At which biaxial strain in the (100) plane does the strain normal to the plane of BaZrFe4P4 (C2/m) reach -2.795 %, within 0.300 %? This is answered here by calculations with PET-OMat-S in UPET 0.3.1. For reference, the available settings are -1.6, -0.8, +0.8 and +1.6 %, and no others.

At -1.6 %, the first calculation yields 3.910 %.

The current value is too high. From physics, a crystal that is stretched in a plane usually gets thinner across it, so the search steps to +0.8 %. This gives -1.491 %.

The last two points define a straight line that meets the target at about +1.38 %. At +1.6 %, the closest available setting, the value is -2.900 %.

This meets the target: at +1.6 %, the value is -2.900 %, after three runs in all.